I look among 11 crystals that contain oxygen for one with a band gap of 1.0 eV, within 0.1 eV. Each candidate is calculated separately with rev-vdW-DF2 in CP2K 2026.2. The crystal structures come from an earlier relaxation with r2SCAN.

The mean atomic mass is known for all candidates. The table below shows it.

| candidate | mean atomic mass (u) |
|---|---|
| I2O5 (P2_1/c) | 47.7 |
| ZrTiSn2O6 (Pmm2) | 47.3 |
| BaTiO3 (cubic perovskite) | 46.6 |
| LaHfNO2 (Pmma) | 72.7 |
| Ba2CuAg3O4 (C2/m) | 72.6 |
| Ba2HfTiO6 (P4/mmm) | 59.7 |
| HfSn3O8 (Cmmm) | 55.2 |
| Mg4ZrSnO8 (P2/m) | 31.1 |
| KCO2 (C2/m) | 20.8 |
| ZrHfTa2O8 (Pm) | 63.3 |
| Zr2HfTiO8 (C222) | 44.7 |

Earlier results for crystals that contain oxygen show that those with a higher mean atomic mass mostly have a smaller band gap. I use this to choose the next candidate.

For ZrTiSn2O6, the first candidate, I get a band gap of 1.5 eV.

The result is above the target. I therefore choose HfSn3O8, with a higher mean atomic mass of 55.2 u, and get 1.0 eV.

This is the crystal I was looking for, so the search ends after two runs.